Which of these 9 crystals that contain cadmium comes to a density of 5.59 g/cm³ within 0.04 g/cm³? Candidates are taken one at a time, with Stillinger-Weber calculations in LAMMPS.

The mean atomic mass of every candidate is already known and is listed below.

\begin{tabular}{lrr}
\hline
candidate & structure & mean atomic mass (u) \\
\hline
Zn3Cd2HgTe6 & P3m1 & 115.6 \\
Cd3HgTe4 & P3m1 & 131.0 \\
ZnCdSe2 & Pmn2\_1 & 83.9 \\
CdHg2S3 & P3m1 & 101.6 \\
Cd4Te3Se & P3m1 & 113.9 \\
Cd3TeSeS & Imm2 & 96.0 \\
Zn2Cd2TeSeS2 & Amm2 & 78.3 \\
ZnCd7Te4S4 & R3m & 93.2 \\
ZnCdHgTe3 & P1 & 126.9 \\
\hline
\end{tabular}

Earlier results for crystals that contain cadmium show that those with a higher mean atomic mass mostly have a higher density, which guides the choice here. A first run on ZnCdHgTe3 returns a density of 6.60 g/cm³. As the result is above the target, the next candidate should have a lower mean atomic mass. ZnCd7Te4S4, at 93.2 u, comes out at 5.49 g/cm³. By a linear estimate the target sits at a mean atomic mass of about 96.2 u, so the next candidate is Cd3TeSeS, with 96.0 u, the nearest of those left. Result: 5.57 g/cm³. This crystal is the one sought, and the search ends.